### Searching among crystals with the fcc structure for a crystal with a given elastic constant C11

Problem: which of 12 crystals with the fcc structure has an elastic constant C11 of 56 GPa, within 10 GPa? I calculate the elastic constant C11 with CHGNet 0.3.0 in the chgnet package, one candidate at a time.

Here is the volume per atom of each candidate as known from earlier calculations.

<table>
<tr><th>candidate</th><th>volume per atom (Å³)</th></tr>
<tr><td>Co</td><td>10.8</td></tr>
<tr><td>Y</td><td>32.9</td></tr>
<tr><td>Sc</td><td>24.7</td></tr>
<tr><td>La</td><td>37.7</td></tr>
<tr><td>Pt</td><td>15.7</td></tr>
<tr><td>Ru</td><td>14.0</td></tr>
<tr><td>Rh</td><td>14.2</td></tr>
<tr><td>Ag</td><td>18.0</td></tr>
<tr><td>Pd</td><td>15.4</td></tr>
<tr><td>Ir</td><td>14.6</td></tr>
<tr><td>Sb</td><td>27.5</td></tr>
<tr><td>Al</td><td>16.5</td></tr>
</table>

I choose using a trend from earlier results for crystals with the fcc structure: where the volume per atom is larger, the elastic constant C11 is mostly lower.

First I calculate La: 18 GPa. Too low. I move to a smaller volume per atom and choose Y (32.9 Å³), which gives 43 GPa. The straight line through the last two results crosses the target at a volume per atom of about 30.4 Å³. I therefore calculate Sb (27.5 Å³), which gives 12 GPa. This is against the rule of thumb: Sb lies further from the target. Other factors besides the volume per atom matter, so I keep searching. Since that falls short, I pick Sc, with the smaller volume per atom of 24.7 Å³. Its result is 56 GPa. With this I have found the crystal for the target of 56 GPa after four runs.